Calculations with r2SCAN in VASP were made, one candidate at a time, to find which of 13 crystals that contain carbon reached a minimum direct gap of 3.4 eV, within 0.2 eV. For all candidates, the mean atomic mass had already been established. It is listed below.

| candidate | mean atomic mass (u) |
|---|---|
| Ge2SnC3 (P3m1) | 50 |
| Hf2CN4 (P-3m1) | 61 |
| GeC (P3m1) | 42 |
| MgSb2C2 (P-3m1) | 58 |
| ZrC (zinc blende) | 52 |
| Si2CO6 (C222) | 18 |
| NaPCO (R3m) | 20 |
| CdSe3C (R-3c) | 72 |
| AlInCO (P6_3mc) | 42 |
| Ca3MgC4N8 (R-3m) | 19 |
| Tl2CO3 (C2/m) | 78 |
| Na2CO3 (C2/m) | 18 |
| KAuC2N2 (R-3) | 48 |

Among crystals that contain carbon, earlier results had shown that a higher mean atomic mass was mostly accompanied by a smaller minimum direct gap. I used this to choose the next candidate.

First, ZrC was calculated, with a result of 0.7 eV. This was too low, so a crystal with a lower mean atomic mass was tried next: NaPCO, with a mean atomic mass of 20 u. It gave 3.4 eV. This crystal met the target within the tolerance, which concluded the search after two runs.